Problem: which of 15 films with (0001) faces has a work function of 3.84 eV, within 0.07 eV? The work function is calculated for one candidate at a time with r2SCAN in the unnamed code. Earlier calculations give the following values of mean nearest-neighbour distance for the candidates.

| candidate | crystal structure | film | mean nearest-neighbour distance (Å) |
|---|---|---|---|
| WSiGe(0001) | P3_212 | 11.1 Å | 2.5108 |
| Ag(0001) | P6_3/mmc | 16.5 Å | 2.8891 |
| LiAg3(0001) | P6_3/mmc | 11.7 Å | 2.8231 |
| Na3Bi(0001) | P6_3/mmc | 14.0 Å | 3.2397 |
| Zr3C2(0001) | R-3c | 5.4 Å | 2.0296 |
| MoSiSn(0001) | P3_212 | 9.3 Å | 2.5568 |
| Mg2PtSn(0001) | P6_3/mmc | 8.4 Å | 2.7172 |
| Ag3Au2(0001) | R-3m | 11.8 Å | 2.8964 |
| Co3Ir2(0001) | – | 10 Å, Ir at the surface | 2.4518 |
| Hf5In4Sn6(0001) | – | 13 Å, In at the surface | 2.9597 |
| ThCd3(0001) | P6_3/mmc | 9.8 Å | 3.0567 |
| Ni3S2(0001) | R32 | 9.5 Å | 2.2098 |
| HfSn2(0001) | – | 13 Å, Sn at the surface | 2.9560 |
| Ni(0001) | R-3m | 12.0 Å | 2.4460 |
| MgCuO3(0001) | R-3 | 13.7 Å | 1.9051 |

Since earlier results for films with (0001) faces show that a larger mean nearest-neighbour distance mostly comes with a smaller work function, the mean nearest-neighbour distance serves as a guide.

We begin with LiAg3(0001) and obtain 4.02 eV.

To bring the result down, the search picks a crystal with a larger mean nearest-neighbour distance: Ag3Au2(0001) (2.8964 Å). It gives 4.55 eV.

The value for Ag3Au2(0001) went the wrong way, which shows that mean nearest-neighbour distance alone does not decide the outcome. We go on. To bring the value down, ThCd3(0001) is calculated (mean nearest-neighbour distance 3.0567 Å, larger): 3.52 eV.

A straight line through the last two results puts the target at a mean nearest-neighbour distance of about 3.0069 Å. Of the remaining candidates, Hf5In4Sn6(0001) (2.9597 Å) comes nearest and gives 3.87 eV.

Here we have found the crystal in question, and no further run is needed.